# The density of states near the Fermi level of films with (010) faces that contain arsenic and the search for a given value

The question was which of 8 films with (010) faces that contain arsenic has a density of states near the Fermi level of 0.996 states/eV per atom, within 0.020 states/eV per atom. The density of states near the Fermi level had to be calculated with PBE in GPAW 26.7.0 for one candidate at a time.

The table below lists the mean nearest-neighbour distance of each candidate, as known from earlier calculations.

```
candidate	crystal structure	film	mean nearest-neighbour distance (Å)
Nb3W3Si8As4(010)	–	12 Å, As at the surface	2.627
Cs2ZrAsP(010)	Immm	10.7 Å	2.945
Ba6AlGa2As3(010)	–	8 Å, Ga at the surface	3.024
Nb2AsP(010)	Imm2	5.2 Å	2.517
Ru2AsP(010)	Pmc2_1	13.0 Å	2.296
CuAsS(010)	Pnma	3.8 Å	2.236
Mo2AsP(010)	Pmc2_1	19.2 Å	2.458
Ba2AlAs(010)	–	8 Å, Al at the surface	3.024
```

Among films with (010) faces that contain arsenic, a larger mean nearest-neighbour distance has mostly gone together with a higher density of states near the Fermi level in earlier results, and this guided the search. The first candidate was Nb3W3Si8As4(010), for which the density of states near the Fermi level came out as 0.393 states/eV per atom. This value is too low. A larger mean nearest-neighbour distance was called for, so I chose Ba6AlGa2As3(010), at 3.024 Å, which gave 0.988 states/eV per atom. This is the crystal sought. The search took two runs in total.